Searching films with (11-20) faces that contain sulfur for a target ionisation energy

To find a crystal with an ionisation energy of 5.15 eV within 0.07 eV among 16 films with (11-20) faces that contain sulfur, candidates are calculated one after another with r2SCAN in VASP 6.6.1. The crystal structures had been relaxed beforehand with PBEsol. Earlier calculations provide the band gap of all candidates, as summarized below.

| candidate | crystal structure | film | band gap (eV) |
|---|---|---|---|
| Pb2SeS(11-20) | R-3m | 10.6 Å | 0.23 |
| NaBiS2(11-20) | R-3m | 4.0 Å | 2.66 |
| Sn2SeS(11-20) | R-3m | 4.1 Å | 1.50 |
| Cd5SeS4(11-20) | R3m | 8.3 Å | 2.05 |
| KGdS2(11-20) | R-3m | 8.1 Å | 2.60 |
| MgCd3Te2S2(11-20) | R3m | 8.7 Å | 2.00 |
| CdHgTeS(11-20) | P3m1 | 8.7 Å | 1.59 |
| GeSnTeS(11-20) | R3m | 6.2 Å | 0.46 |
| Mg2Zn2SeS3(11-20) | P3m1 | 9.8 Å | 3.13 |
| Mg2SeS(11-20) | R-3m | 3.8 Å | 2.43 |
| SnPbTeS(11-20) | R3m | 8.6 Å | 1.05 |
| La2MgHfSO5(11-20) | – | 11 Å, S at the surface | 3.52 |
| ZnHgS2(11-20) | – | 8 Å, S at the surface | 1.78 |
| Ge4SnTe2S3(11-20) | R3m | 4.0 Å | 1.26 |
| SnPbSeS(11-20) | R3m | 4.2 Å | 1.60 |
| Pb5SeS4(11-20) | R-3m | 8.4 Å | 1.52 |

Earlier results show a trend among films with (11-20) faces that contain sulfur: the band gap and the ionisation energy mostly rise together, so a larger band gap points to a higher ionisation energy. The candidates are chosen accordingly. The first candidate is GeSnTeS(11-20), with an ionisation energy of 4.55 eV. With the result below the target, the search moves to a larger band gap and takes Ge4SnTe2S3(11-20) (1.26 eV), which gives 5.11 eV. This is the crystal sought, and the search ends.